On the choice of biaxial strain in the (001) plane for a specified volume per atom in Ta3Nb3Si4 (Amm2)

The question is at which biaxial strain in the (001) plane the volume per atom of Ta3Nb3Si4 (Amm2) reaches 16.13 Å³, within 0.03 Å³. It is answered by calculations with PBE in VASP. At settings other than -1.6, -0.8, 0, +0.8 and +1.6 %, no runs could be done.

Starting at 0 %, one obtains 15.95 Å³. The current result is too low, and stretching a crystal usually gives it more volume. This fixes the side on which the next setting is chosen. At +1.6 % the calculation gives 16.27 Å³.

Drawing a straight line through the two most recent results gives an estimate of about +0.90 %. At the nearest available setting, +0.8 %, the value is 16.11 Å³. The result therefore agrees with the target of 16.13 Å³ within the tolerance, and no further run is needed.

Each of the runs discussed above appears in the table below, in order of execution.

```
strain (%)  volume per atom (Å³)
0                          15.95
1.6                        16.27
0.8                        16.11
```